We look for the strain along [010] under uniaxial stress that gives Al6GaInN8 (Pm) a band gap of 2.39 eV, within 0.01 eV, using PBEsol calculations in VASP 6.6.1. For this exercise, the available settings are limited to -2.4, -1.2, 0, +1.2 and +2.4 %.

The first run, at +2.4 %, gives 2.54 eV. Since the starting setting was an extreme one and its result came out too high, the search can only move in one direction. Trying 0 % gives 2.45 eV. The last two runs, joined by a straight line, point to about −1.6 %. At −1.2 %, the nearest setting available, the result is 2.39 eV. This result lies within the tolerance, and the search ends here.

All the runs from this section are collected in the following table, in the order they were carried out.

| strain (%) | band gap (eV) |
|---|---|
| 2.4 | 2.54 |
| 0 | 2.45 |
| −1.2 | 2.39 |